The target is a defect formation energy of 0.607 eV, within 0.100 eV, among 11 point defects in crystals that contain selenium. The defect formation energy is obtained for one candidate at a time from PBE+D3(BJ) calculations in VASP. Earlier calculations provide the maximum shift of a host atom for each candidate, as given in the following table.

```
candidate,crystal structure,defect,max. shift of a host atom (Å)
Hf2Te3Se,P3m1,"Hf vacancy (next to 6 Te), cell of 23 atoms",0.154
BiSb3Te3Se3,R3m,"Bi-on-Se antisite (next to 3 Bi and 3 Sb), cell of 30 atoms",0.141
ZnSe,zinc blende,"Li interstitial, cell of 33 atoms",0.067
WMoTeSe3,P3m1,"Se vacancy (site 3 of 6), cell of 35 atoms",0.070
Hf2Sn2Se5S3,Pm,"Se vacancy (site 4 of 5), cell of 23 atoms",0.394
WSeS,P-3m1,"Se-on-S antisite, cell of 24 atoms",0.027
ZrHf3Te3Se5,Pm,"Zr-on-Hf antisite (site 3 of 3), cell of 24 atoms",0.029
InSb3Se6,R3m,"Se vacancy (site 5 of 6), cell of 29 atoms",0.160
Hf2TaSeS5,P3m1,"Ta-on-Hf antisite (site 2 of 2), cell of 36 atoms",0.050
W2SeS3,P3m1,"H interstitial, cell of 25 atoms",0.089
ZrHfSeS3,P3m1,"S vacancy (site 3 of 6), cell of 35 atoms",0.300
```

Earlier results for point defects in crystals that contain selenium show that those with a larger maximum shift of a host atom mostly have a higher defect formation energy. This guides the choice of candidates.

For the H interstitial in W2SeS3, the first candidate, the calculated defect formation energy is 1.322 eV.

This is too high, so a crystal with a smaller maximum shift of a host atom is taken next: the Se-on-S antisite in WSeS, whose maximum shift of a host atom is 0.027 Å. It gives 0.556 eV.

This crystal is therefore the one sought, and the search ends.